# Finding the biaxial strain in the (001) plane at which Zn2SiGeN4 (Pc) reaches a chosen minimum direct gap

The aim here is to find the biaxial strain in the (001) plane at which the minimum direct gap of Zn2SiGeN4 (Pc) reaches 2.864 eV, within 0.010 eV. This is done with calculations using PBEsol in GPAW. No settings other than -2, -1, 0, +1 and +2 % can be used in the calculations.

The first run, at 0 %, gives 2.755 eV.

This is lower than the target. To see which direction helps, a second run is made at -1 %, with a result of 2.835 eV.

This moved in the right direction, but not by enough. A run further on, at -2 %, gives 2.906 eV.

The target of 2.864 eV lies between the results for -2 % and -1 %, which are neighbouring settings, but neither result is within the tolerance. The closest is -1 %, with 2.835 eV. A straight line between the two results reaches the target at about -1.4 %.